The search covers 9 films with (001) faces. The goal is a surface energy of 1.6 J/m², within 0.1 J/m². One by one, candidates get an r2SCAN+D4 calculation in the unnamed code. The mean nearest-neighbour distance of every candidate is already known from earlier calculations. Here they are.

| candidate | crystal structure | film | mean nearest-neighbour distance (Å) |
|---|---|---|---|
| In(001) | fcc | 9.2 Å | 3.3074 |
| Al2Ga2SiO8(001) | C2/m | 7.5 Å | 1.7845 |
| Al(001) | fcc | 8.0 Å | 2.8117 |
| Sr3SiO(001) | Pnma | 14.1 Å | 2.6406 |
| ZnSb2(001) | Pa-3 | 6.6 Å | 2.7385 |
| Th2CeO6(001) | Immm | 5.8 Å | 2.3258 |
| LaSb(001) | rock salt | 13.1 Å | 3.2318 |
| Sr2NF(001) | Fd-3m | 13.2 Å | 2.5545 |
| SrSi2(001) | P4_332 | 6.5 Å | 2.6243 |

Among films with (001) faces, a larger mean nearest-neighbour distance mostly goes with a lower surface energy, according to earlier results. The search uses this to pick the next candidate. The search begins with Al2Ga2SiO8(001). The calculation gives 1.8 J/m². That is too high. So the next crystal should have a larger mean nearest-neighbour distance. We pick Th2CeO6(001), with 2.3258 Å. It gives 1.6 J/m². This is the crystal the search was looking for.